Among 10 crystals of space group Ibam, one is sought whose band gap lies within 0.2 eV of 3.1 eV. The band gap is obtained candidate by candidate from r2SCAN+D3(BJ) calculations in VASP 6.6.1. The table below lists the mean nearest-neighbour distance for each candidate, taken from earlier calculations.

```
candidate  mean nearest-neighbour distance (Å)
SnS2                                    2.4164
GeS2                                    2.2260
SiS2                                    2.1285
SiTe2                                   2.5232
SiSe2                                   2.2805
BeCl2                                   2.0258
BeBr2                                   2.1892
BeI2                                    2.4207
SnSe2                                   2.5525
GeSe2                                   2.3699
```

For crystals of space group Ibam, earlier calculations indicate that the band gap is mostly smaller where the mean nearest-neighbour distance is larger. The selection of candidates follows this trend.

Starting with GeSe2, one obtains 1.2 eV. With the result below the target, GeS2 follows, having a mean nearest-neighbour distance of 2.2260 Å, which is smaller. Its result is 2.2 eV. Drawing a straight line through the two latest results gives a mean nearest-neighbour distance of roughly 2.0965 Å. SiS2, with 2.1285 Å, is nearest among those remaining and returns 3.1 eV. As the value meets the target of 3.1 eV within the tolerance, the search ends with this crystal.